**Search over biaxial strain in the (100) plane for a set density of ZnCdSeS (Pmm2)**

Search for the biaxial strain in the (100) plane that brings the density of ZnCdSeS (Pmm2) to 5.065 g/cm³, within 0.006 g/cm³, using PBEsol calculations in VASP. The available settings are 0, +0.75, +1.5 and +2.25 %. No runs are possible between or beyond them.

Began at +2.25 % and got 4.977 g/cm³. The result is too low, and stretching a crystal usually lowers its density. Moved to +0.75 % accordingly, which gives 5.065 g/cm³. That meets the target of 5.065 g/cm³ within tolerance. No further runs needed.